The aim is to find the pressure giving CuRh (Cmmm) a Fermi velocity of 3.56 ×10⁵ m/s, accurate to 0.01 ×10⁵ m/s. Each run is a PBEsol calculation in FLEUR. The crystal structures were relaxed beforehand with r2SCAN. Only the settings 0, 3, 6 and 12 GPa are available for runs.

We start at 0 GPa, which gives 3.47 ×10⁵ m/s. With the first run at the end of the available range and its result too low, the search can only move one way. Next is 6 GPa, which gives 3.54 ×10⁵ m/s. The direction was right but the step too short. A run further on, at 12 GPa, gives 3.61 ×10⁵ m/s. The target of 3.56 ×10⁵ m/s sits between the values for the adjacent settings 6 GPa and 12 GPa, and neither lies within the tolerance. The search therefore stops with no setting found. The best of the two is 6 GPa, at 3.54 ×10⁵ m/s, and linear interpolation suggests the target would be reached at about 7.7 GPa.